Objective: identify which of 11 crystals that contain sulfur has a mean nearest-neighbour distance of 2.5321 Å, within 0.0200 Å. The mean nearest-neighbour distance is calculated for one candidate at a time with PET-OMat-S in UPET 0.3.1. Candidates and their known mean atomic mass:

```
candidate	structure	mean atomic mass (u)
Hf3SnS8	P-4m2	75.9
Zn5CdS6	P31m	52.6
LiCuAgS2	I-4m2	48.5
Ge3Se2S	Immm	68.0
CuS	P4_2/mmc	47.8
CoAsS	P2_13	55.3
Zn2Cd2TeSeS2	Amm2	78.3
Ge4Te2SeS	Pmm2	82.1
In6Te2SeS12	I4/m	67.0
AlW4S8	F-43m	78.4
Ga2Se2S	Imm2	65.9
```

In earlier results for crystals that contain sulfur, crystals with a higher mean atomic mass mostly also had a larger mean nearest-neighbour distance, and this is used to direct the search. Candidate 1: Zn5CdS6. Calculated mean nearest-neighbour distance: 2.3720 Å. Since the value falls short of the target, the search moves to a higher mean atomic mass. In6Te2SeS12, at 67.0 u, gives 2.5402 Å. This is the crystal that was looked for. No further candidates are examined.